At which thickness of a film with (010) faces does the minimum direct gap of MgSiN2 (Pna2_1) reach 4.45 eV, within 0.01 eV? We answer this with calculations using HSE06@PBE in GPAW 26.7.0. Keep in mind that the structures were first relaxed with PBE, and only then were the values calculated with another method. For this question, the runs are limited to 6.5, 9.7, 13 and 16.2 Å. Other settings cannot be computed here.

At 16.2 Å, the first calculation gives 4.49 eV.

Here is what we know so far: the first run used the end of the range, and its value is too high. The remaining settings all lie on one side of it. Trying 9.7 Å next, we get 4.37 eV.

Between 9.7 Å and 16.2 Å the value passes the target, so we run at 13 Å next and get 4.45 eV.

This result is within the tolerance, and we are done after three runs.